**Reaching a set mean nearest-neighbour distance in AuTe2Cl (Cmcm) by changing the pressure**

For AuTe2Cl (Cmcm), which pressure brings the mean nearest-neighbour distance to 2.826 Å, within 0.003 Å? We calculate it with PET-OMat-S, using UPET 0.3.1. The available runs are at 0, 0.5, 1, 1.5 and 2 GPa only.

We start at 0 GPa and get 2.854 Å. The value so far is too high. Since pressure usually brings the atoms closer together, the next setting to try is 0.5 GPa, and it gives 2.843 Å. The linear estimate from the last two runs is about 1.27 GPa. The nearest setting we can use is 1.5 GPa: 2.812 Å. A straight line through the last two runs reaches the target at about 1.05 GPa. The nearest available setting is 1 GPa, and it gives 2.826 Å. This is close enough to 2.826 Å, within the tolerance. The search ends after four runs.